Which biaxial strain in the (0001) plane gives ReSnSeS3 (P3m1) a strain normal to the plane of −0.539 %, within 0.090 %? Each run is a PBE+D3(BJ) calculation in the unnamed plane-wave code. Only the settings -1.5, -0.75, +0.75 and +1.5 % are open for runs.

Run 1 at +1.5 % yields −1.000 %. Current value: too low. It is known that a crystal that is stretched in a plane usually gets thinner across it. This points to −0.75 % as the next setting, and it gives 0.392 %. The last two points put the target near +0.75 % on a straight line. Run at +0.75 %, the nearest available, gives −0.497 %. That lies close enough to the target of −0.539 %, and the search stops here after three runs.

The runs described so far, in the order they were made:

```
strain (%)	normal strain (%)
1.5	-1.000
-0.75	0.392
0.75	-0.497
```